The aim is to find which of 13 films with (11-20) faces has an electron affinity of 3.37 eV, to within 0.06 eV. The electron affinity is calculated for one candidate at a time with WC in GPAW. The crystal structures were relaxed beforehand with PBE, a different method from the one used for the values here.

The band gap of each candidate is known from earlier calculations and is listed below.

\begin{tabular}{lrrr}
\hline
candidate & crystal structure & film & band gap (eV) \\
\hline
Cd2HgSeS2(11-20) & P3m1 & 6.4 Å & 1.29 \\
AlGaPN(11-20) & R3m & 7.1 Å & 0.93 \\
LiNbO3(11-20) & R3c & 10.4 Å & 3.10 \\
K2PdC2(11-20) & P-3m1 & 10.4 Å & 1.14 \\
Ga2AsP(11-20) & R3m & 6.0 Å & 0.37 \\
LiTaO3(11-20) & R3c & 10.4 Å & 3.40 \\
Al2InSb2As(11-20) & P3m1 & 8.7 Å & 0.86 \\
ZnTe(11-20) & wurtzite & 8.7 Å & 1.95 \\
Zn2SeS(11-20) & R3m & 4.0 Å & 2.83 \\
AlInBiSb(11-20) & R3m & 9.2 Å & 0.63 \\
In2CS(11-20) & R3m & 5.8 Å & 0.36 \\
Cd2SeS(11-20) & R3m & 6.4 Å & 1.54 \\
In2PN(11-20) & P3m1 & 5.8 Å & 0.54 \\
\hline
\end{tabular}

Among films with (11-20) faces, a larger band gap has mostly gone with a smaller electron affinity in earlier results. This trend is used to choose which candidate to try.

Starting with Ga2AsP(11-20) gives an electron affinity of 4.87 eV. With the value above the target, a candidate with a larger band gap is needed, and ZnTe(11-20) (1.95 eV) gives 3.48 eV. Since the result is above the target, Zn2SeS(11-20) is chosen next for its larger band gap of 2.83 eV. Its result is 3.21 eV. On the basis of the search rule and the values obtained, the required band gap lies between 1.95 eV and 2.83 eV. None of the candidates not yet calculated has a band gap in this interval, and the search therefore stops here. The nearest value obtained was 3.48 eV, for ZnTe(11-20).